We are given 15 crystals of space group P4/mmm and wish to find one whose density lies within 0.50 g/cm³ of 5.66 g/cm³. The density is computed for a single candidate at a time, with LDA in the unnamed code. We start from the following table, which gives the known mean atomic mass of each candidate.

| candidate | mean atomic mass (u) |
|---|---|
| Zr2SbN | 80 |
| NbRu | 97 |
| HgPd | 154 |
| CdPt | 154 |
| CaPb | 124 |
| FePt | 125 |
| MnIr | 124 |
| ZnPt | 130 |
| HgPt | 198 |
| TiAs | 61 |
| TiNi | 53 |
| Ba2ScCuO4 | 56 |
| InSb | 118 |
| TaRu | 141 |
| CaMg | 32 |

We are guided by earlier results for crystals of space group P4/mmm: within this group, a higher mean atomic mass mostly goes with a higher density.

Starting with NbRu, the calculation gives 10.59 g/cm³.

That is too high, so we turn to a crystal with a lower mean atomic mass: Ba2ScCuO4, whose mean atomic mass is 56 u. It gives 5.77 g/cm³.

With this result we have found the crystal sought, and the search ends.